# Effect of biaxial strain in the (0001) plane on the density of Mn3Ni3AsP2 (P-6)

The search determines the biaxial strain in the (0001) plane at which the density of Mn3Ni3AsP2 (P-6) reaches 7.772 g/cm³ to within 0.020 g/cm³, using PBEsol calculations in Quantum ESPRESSO 7.5. The computed data cover only the settings -2.4, -1.2, 0, +1.2 and +2.4 %.

Run one, at 0 %, gives 7.722 g/cm³. The value so far is too low. Since stretching a crystal usually lowers its density, the next run uses -1.2 %, which gives 7.808 g/cm³. The target of 7.772 g/cm³ falls between the results of the neighbouring settings -1.2 % and 0 %, and the search ends without a setting that meets it. Linear interpolation suggests about -0.7 %. Of the two, -1.2 % is closer, with 7.808 g/cm³.